# Searching among point defects in crystals that contain tantalum for a target change in volume per atom

Here the question was which of 12 point defects in crystals that contain tantalum reaches a change in volume per atom of 1.421 %, to within 0.100 %. The candidates were done one after another with PBE+D3(BJ) in the unnamed code.

The table below lists the distance to the site's neighbours for each candidate, as known from earlier calculations.

| candidate | crystal structure | defect | mean distance to neighbours (Å) |
|---|---|---|---|
| TaNb3Se4S4 | P3m1 | 8.33% N | 2.040 |
| Ta2NiS5 | Cmcm | 25% La | 2.975 |
| TaNbW2S8 | Cm | Mo-doped, cell of 24 atoms | 2.421 |
| TaMoSe2S2 | P3m1 | Bi-doped, cell of 24 atoms | 2.890 |
| TaSnSe4 | P-3m1 | 6.25% As | 2.587 |
| TaWSe3S | P3m1 | V-doped, cell of 24 atoms | 2.460 |
| TaMoTeS3 | P3m1 | V-doped, cell of 24 atoms | 2.404 |
| TaMo3Se2S6 | Pm | Br-doped, cell of 24 atoms | 2.605 |
| TaPt3Se6S2 | Pm | Sb-doped, cell of 36 atoms | 2.734 |
| TaS3 | P2_1/m | P-doped, cell of 48 atoms | 2.476 |
| TaWSe2S2 | P3m1 | Bi-doped, cell of 24 atoms | 2.904 |
| TaSeS | P3m1 | P-doped, cell of 36 atoms | 2.468 |

For point defects in crystals that contain tantalum, earlier results suggest a trend: the distance to the site's neighbours and the change in volume per atom tend to rise together, so those with a larger distance to the site's neighbours mostly have a larger change in volume per atom. This guides which one to pick. For the first run I took TaSnSe4 with 6.25% As, and the result is -0.567 %. That is too low, so the next candidate should have a larger distance to the site's neighbours: Bi-doped TaMoSe2S2, with a distance to the site's neighbours of 2.890 Å. It gives 1.399 %. This crystal is the answer, since its result is within the tolerance of the target.